We looked for a crystal among 13 crystals that contain nitrogen whose effective hole mass is 0.76 mₑ, with a tolerance of 0.04 mₑ. Each candidate was calculated in turn with LDA in CP2K. The structures we used were relaxed beforehand with a different method, PBEsol. Earlier calculations give us the band gap of each candidate, listed in the following table.

```json
[
  {"candidate": "YSc4InN6", "structure": "C2/m", "band gap (eV)": 0.7},
  {"candidate": "Sc4InN5", "structure": "Immm", "band gap (eV)": 0.5},
  {"candidate": "YSc2InN4", "structure": "I-4m2", "band gap (eV)": 0.6},
  {"candidate": "YAl4N5", "structure": "I4/m", "band gap (eV)": 2.3},
  {"candidate": "YSc2In3N6", "structure": "C2", "band gap (eV)": 1.6},
  {"candidate": "Mg2SiGeN4", "structure": "Pc", "band gap (eV)": 3.5},
  {"candidate": "Al3Ga2BN6", "structure": "Cm", "band gap (eV)": 3.2},
  {"candidate": "ScAlGaN3", "structure": "P3m1", "band gap (eV)": 1.2},
  {"candidate": "YInN2", "structure": "P2_1/m", "band gap (eV)": 0.7},
  {"candidate": "Y5InN6", "structure": "C2/m", "band gap (eV)": 0.5},
  {"candidate": "Zr3Si3N8", "structure": "R3", "band gap (eV)": 2.4},
  {"candidate": "Sc3InN4", "structure": "R-3m", "band gap (eV)": 0.5},
  {"candidate": "Sc2GaN3", "structure": "P-3m1", "band gap (eV)": 0.7}
]
```

For crystals that contain nitrogen, a larger band gap usually goes along with a larger effective hole mass, based on earlier results. This helped us choose the next candidate.

The first candidate is Sc3InN4, and its effective hole mass comes out as 0.39 mₑ. The value is below the target, so we picked YSc2In3N6, which has a larger band gap (1.6 eV). Its result is 0.73 mₑ. This crystal fits the target of 0.76 mₑ, and the search ends after two runs.